# Finding a target maximum atomic spin moment among crystals that contain nitrogen

The task: find, among 10 crystals that contain nitrogen, one with a maximum atomic spin moment of 6.401 μB, to within 0.200 μB. Each candidate is calculated separately with SCAN in VASP 6.6.1. We already know the mean nearest-neighbour distance of every candidate from earlier calculations. Here they are.

\begin{tabular}{lrr}
\hline
candidate & structure & mean nearest-neighbour distance (Å) \\
\hline
EuGeN2 & P3m1 & 1.994 \\
ZrVN2 & P4/mmm & 2.218 \\
Ti3VN4 & Pm-3m & 2.113 \\
EuSnN2 & P3m1 & 2.146 \\
HfTiCrN3 & I4mm & 2.061 \\
EuSiN2 & P3m1 & 1.868 \\
TmN & rock salt & 2.397 \\
ZrHfCrN3 & I4mm & 2.120 \\
NbCrCN & R3m & 2.124 \\
AlFeAsN & P3m1 & 2.034 \\
\hline
\end{tabular}

Earlier results for crystals that contain nitrogen show that a larger mean nearest-neighbour distance mostly goes with a smaller maximum atomic spin moment. This guides the choice. The first candidate is AlFeAsN. Its maximum atomic spin moment comes out at 3.802 μB. The result is below the target. Next: a crystal with a smaller mean nearest-neighbour distance, namely EuSiN2 (1.868 Å). Result: 6.618 μB. Above the target. Next candidate: EuGeN2, with a larger mean nearest-neighbour distance of 1.994 Å. Result: 6.459 μB. So this is the crystal we were looking for.